Biaxial strain in the (010) plane as a handle on the in-plane stress of Fe2NiPt (Pmmm)

We look for the biaxial strain in the (010) plane at which Fe2NiPt (Pmmm) has an in-plane stress of 2.3 GPa, within 0.5 GPa, using PBEsol in VASP. The set of possible settings is limited to -1.6, -0.8, +0.8 and +1.6 %.

We start at +1.6 % and obtain 4.4 GPa. Our value is too high. It is known that more stretching needs more tensile stress. Following that, we try -0.8 % and obtain -2.8 GPa. From the last two runs, a linear estimate places the target at about +0.90 %. At +0.8 %, the nearest available setting, we obtain 2.4 GPa. This is within the tolerance, so the search ends here.